For Ta2Nb2CN3 (I4/mmm), the pressure is varied until the mean nearest-neighbour distance comes within 0.0009 Å of 2.1861 Å, with each setting calculated in VASP at the r2SCAN level. The available settings are limited to 0, 2.5, 5, 7.5 and 10 GPa, and no runs are possible at other values.

Starting at 0 GPa, the first result is 2.1911 Å. The next setting is 2.5 GPa, since the value so far is too high and pressure usually brings the atoms closer together. The run with 2.5 GPa returns 2.1865 Å. This result is accepted as within the tolerance, and the search is concluded.